Crystals that contain magnesium screened for a wanted minimum direct gap

Among 15 crystals that contain magnesium, we looked for a minimum direct gap of 1.5 eV, within 0.2 eV. The minimum direct gap was computed with r2SCAN in VASP for one candidate at a time. The structures used here had been relaxed with PBEsol.

For each candidate, the table gives the known mean atomic mass.

```
candidate   structure  mean atomic mass (u)
Mg3Te2S          P3m1                 60.03
MgZn5Te6           R3                 93.07
MgPbS2           R-3m                 73.91
Ca2Mg2OF6        Pmmn                 23.52
MgCdTe2         I-42d                 97.98
MgZnSn2O6          Cm                 42.31
MgCdSe2           R3m                 73.66
MgCdTeS          P3m1                 74.09
MgO         rock salt                 20.15
Mg2SbCl          P3m1                 51.45
MgZn3Cd2O6         Cm                 45.10
Mg2ZnCdS4          Cm                 44.33
Mg4SnTe4Se        R3m                 80.53
Mg3ZnO4          R-3m                 25.29
MgSiO3           C2/m                 20.08
```

Earlier results for crystals that contain magnesium show that those with a higher mean atomic mass mostly have a smaller minimum direct gap. We used this to guide the choice.

Mg3ZnO4 was calculated first. It gives 4.1 eV. The result exceeds the target. MgCdSe2, with its higher mean atomic mass of 73.66 u, gives 1.9 eV. A linear estimate places the target near a mean atomic mass of 82.45 u. The closest remaining candidate is Mg4SnTe4Se, with 80.53 u, which gives 1.6 eV. The result is within the tolerance, so the search ends with this crystal after three runs.